# Searching among crystals that contain sodium for a crystal with a target band gap

Target: a band gap of 3.180 eV, within 0.100 eV, among 11 crystals that contain sodium. Method: PBEsol in GPAW, one candidate per run. Lattice and atomic positions were taken from an earlier relaxation carried out with PBE.

The mean atomic mass of each candidate is already known and is listed below.

| candidate | structure | mean atomic mass (u) |
|---|---|---|
| K2NaScF6 | P4/mmm | 26.01 |
| Na2SeO4 | Fddd | 26.99 |
| NaLiTaO2 | P3m1 | 48.58 |
| Na3In2Cl5 | C2/m | 47.59 |
| NaCuO2 | C2/m | 29.63 |
| Na2HgSI | P4/mmm | 81.11 |
| Na2TaNbO6 | R-3 | 41.58 |
| CsNa2BO3 | Pmmn | 33.96 |
| Na2O | P6_3/mmc | 20.66 |
| Na8Al3InPb4 | P-6m2 | 75.53 |
| K2Na2Pb2PN3 | Fmm2 | 61.16 |

Among crystals that contain sodium, a higher mean atomic mass has mostly gone together with a smaller band gap in earlier results. The search uses this as a guide.

The first run is for Na8Al3InPb4 and gives 0.000 eV. Since the value is too low, the next crystal should have a lower mean atomic mass. The choice is CsNa2BO3, at 33.96 u, and it yields 3.154 eV. The deviation is within the tolerance. The crystal sought has therefore been found after two runs.